The aim of this part was to find the biaxial strain in the (001) plane at which the Fermi velocity of TiW (Cmmm) reached 4.112 ×10⁵ m/s, within 0.007 ×10⁵ m/s. To answer this, calculations were run with PBEsol in the unnamed plane-wave code. Because runs were possible at -2, -1, 0, +1 and +2 % only, the search was restricted to this set of settings.

I started at -1 %, which gave 4.170 ×10⁵ m/s. The value was above the target. Since one run could not show the direction, a second run was made at -2 %, which gave 4.115 ×10⁵ m/s. This met the target of 4.112 ×10⁵ m/s within the tolerance, so the search was complete.